Using PET-OMat-S in UPET 0.3.1, I calculated the maximum zone-centre phonon frequency without LO shift for one candidate at a time, to find which of 13 crystals that contain nickel reaches 304.62 cm⁻¹ within 20.00 cm⁻¹. From earlier calculations, the mean nearest-neighbour distance of every candidate is already known. The values are as follows.

| candidate | structure | mean nearest-neighbour distance (Å) |
|---|---|---|
| CoNi2IrSi8 | P4mm | 2.345 |
| Zn2NiPt | Pmmm | 2.592 |
| Mn3Co3Ni2N2 | P4mm | 2.023 |
| NiPdSn2 | Pmc2_1 | 2.619 |
| Ni8PI | P-4 | 2.215 |
| CrFeNiPt | P4mm | 2.550 |
| Fe2CoNi4Pd | Pmmm | 2.502 |
| Mn2CoNi | Pmm2 | 2.440 |
| NiPtSn2 | P-3m1 | 2.654 |
| NiCu2Ag3Sn2 | Pmm2 | 2.733 |
| FeCo6Ni | Pm | 2.476 |
| K2NiO2 | I4/mmm | 2.112 |
| MnFe2Ni8Pt | P4mm | 2.507 |

Among crystals that contain nickel, a larger mean nearest-neighbour distance has mostly gone together with a lower maximum zone-centre phonon frequency without LO shift in earlier results, and this guided the search.

For Ni8PI, the first candidate, the result was 438.08 cm⁻¹. Since this exceeds the target, I turned to a crystal with a larger mean nearest-neighbour distance, namely CoNi2IrSi8 (2.345 Å), and obtained 390.66 cm⁻¹. The last two results, taken on a straight line, point to a mean nearest-neighbour distance of about 2.581 Å. With 2.592 Å, Zn2NiPt comes nearest of the remaining candidates, and its result was 219.58 cm⁻¹. On a straight line through the two latest results, the target corresponds to a mean nearest-neighbour distance of about 2.469 Å. Among the remaining crystals, FeCo6Ni is closest at 2.476 Å. It gave 277.05 cm⁻¹. A linear estimate from the last two results gives a mean nearest-neighbour distance of about 2.420 Å. The closest remaining candidate is Mn2CoNi, with 2.440 Å, which gave 293.49 cm⁻¹. This crystal is therefore the one sought, found after five runs.